How to find the pressure that gives CdPbTe2 (P3m1) a wanted volume per atom

We want to find the pressure at which CdPbTe2 (P3m1) has a volume per atom of 37.66 Å³, allowing 0.10 Å³ either way. Each run is a calculation with PET-OMAD-S+D3(BJ) in UPET 0.3.1. Runs are available at 0, 0.5, 1, 1.5 and 2 GPa and at no other settings.

The first run, at 0 GPa, gives 38.21 Å³.

The value so far is too high. We know that pressure lowers the volume per atom, so the next setting to try is 0.5 GPa. It gives 37.68 Å³.

This result is close enough to the target, so the search stops after two runs.